We asked at which share of Zn replaced by Cd the lattice parameter a of MgZnSeS (R3m) reaches 6.9458 Å, to within 0.0200 Å, and answered this with PBEsol calculations in SIESTA. Only the settings 0, 33.3, 66.7 and 100 % are accessible in these calculations.

Starting at 66.7 %, we obtain 7.1364 Å. The value is above the target. Since one run alone cannot tell us which way to go, we tried 100 % next and obtained 7.2482 Å. Fitting a straight line to the last two points gives an estimate of about 10 %. The next run is at the nearest available setting, 0 %, and gives 6.9331 Å. With this, the target of 6.9458 Å is met within the tolerance, and the search is finished after three runs.